Target elastic constant C33 among crystals that contain aluminium

This record asks which of 10 crystals that contain aluminium has an elastic constant C33 of 217 GPa, to within 10 GPa. The elastic constant C33 is calculated for one candidate at a time with PET-OMat-S in UPET 0.3.1. The table below lists the formation energy of each candidate, taken from earlier calculations.

```
candidate  structure  formation energy (eV/atom)
TaAl          P4/mmm                      -0.226
AlAgTe2        P-3m1                      -0.200
AlBPN           P3m1                      -0.774
InAlSb2         P3m1                      -0.109
Al2GaBN4         I-4                      -0.999
TiAl2Co          R3m                      -0.139
Al2AsP          R-3m                      -0.268
Al4GaAs5         R3m                      -0.451
Al3NiCu         I4mm                      -0.304
Al2CoPt       P4/mmm                      -0.766
```

Earlier work on crystals that contain aluminium suggests that their formation energies and elastic constants C33 mostly move in opposite directions, a higher formation energy going with a lower elastic constant C33. That guided the selection here.

The search begins with Al2AsP, whose elastic constant C33 comes out at 156 GPa. The value is below the target, so Al4GaAs5 is chosen for its lower formation energy of -0.451 eV/atom. Its result is 133 GPa. Contrary to the rule of thumb, Al4GaAs5 ended up further from the target. Evidently formation energy is not all that counts. The search goes on. With the result too low, the next choice is AlBPN, which has a lower formation energy (-0.774 eV/atom). The calculation gives 383 GPa. To bring the value down, a candidate with a higher formation energy is needed. Al2CoPt, whose formation energy is -0.766 eV/atom, gives 212 GPa. The result lies within the tolerance, which makes this the crystal being looked for.